**Screening the formation energy of crystals that contain titanium**

The search covers 11 crystals that contain titanium, looking for a formation energy of -1.0709 eV/atom with a tolerance of 0.0900 eV/atom. Each candidate is calculated separately with HSE06 in the unnamed code.

For all candidates, the mean atomic mass is available beforehand:

| candidate | mean atomic mass (u) |
|---|---|
| HfTi2AlN (Cmcm) | 63.0 |
| MgTiO3 (R3c) | 24.0 |
| HfTi2WSi4 (Pm) | 71.3 |
| TiMo2N (P4/nmm) | 63.4 |
| HfTiN2 (R-3m) | 63.6 |
| TiNbSi3Ge (C2) | 49.6 |
| Zr4Ti4CdAg3 (I4mm) | 82.7 |
| TiTaSi4 (F222) | 56.9 |
| TiAu4Pt4 (Cm) | 179.6 |
| TiZnO3 (R3c) | 32.2 |
| TiAl3 (P6_3/mmc) | 32.2 |

The choice is guided by earlier results for crystals that contain titanium: in these, a higher mean atomic mass mostly comes with a higher formation energy. TiZnO3 comes first and gives -2.5096 eV/atom. The next candidate, Zr4Ti4CdAg3, has a higher mean atomic mass of 82.7 u, chosen because the last result was too low. Its result is -0.0499 eV/atom. Joining the last two points by a straight line gives about 61.7 u as the mean atomic mass for the target. Among those left, HfTi2AlN at 63.0 u is nearest, with a result of -1.0502 eV/atom. The search therefore ends here, with this crystal as the one sought.